Using the unnamed code at the r2SCAN level, we search for the uniaxial strain along y at which the pressure of TiC (rock salt) equals -9 GPa within 2 GPa. In the present work, only the settings -5.97, -3.76, -0.51 and +4.69 % were accessible to calculation.

At -0.51 %, the first result is 1 GPa. The value obtained so far is too high. Since stretching a crystal lowers the pressure in it, the next run used +4.69 %, which gave -10 GPa. This falls within the tolerance, and the search is accordingly concluded. From the interpolated results, exactly -9 GPa corresponds to a setting of about +4.22 %.